### Matching a required minimum direct gap within crystals of three elements

We search 10 crystals of three elements for one with a minimum direct gap of 1.98 eV to within 0.10 eV, computing each candidate in turn with mBJ in VASP. These calculations start from structures relaxed with PBE.

The following table gives the known mean atomic mass of every candidate.

\begin{tabular}{lr}
\hline
candidate & mean atomic mass (u) \\
\hline
ScInSe3 (P6\_3/mmc) & 79 \\
LiAgF2 (P6\_3/mmc) & 38 \\
ScInO3 (R3c) & 42 \\
MgZn7O8 (P3m1) & 38 \\
Ag2CO3 (C2/m) & 46 \\
Zn5HgS6 (P3m1) & 60 \\
NaLi3H4 (Pmmm) & 6 \\
Bi3SbO7 (P-1) & 78 \\
GaAlN2 (Pmn2\_1) & 31 \\
ZnSnO3 (Ibam) & 46 \\
\hline
\end{tabular}

Guided by earlier results for crystals of three elements, in which the minimum direct gap is mostly smaller where the mean atomic mass is higher, the search proceeds accordingly. The first candidate is GaAlN2, with a minimum direct gap of 3.82 eV. Too high: the next candidate needs a higher mean atomic mass. Zn5HgS6, at 60 u, yields 2.05 eV. No further candidates need to be examined, since this crystal meets the tolerance.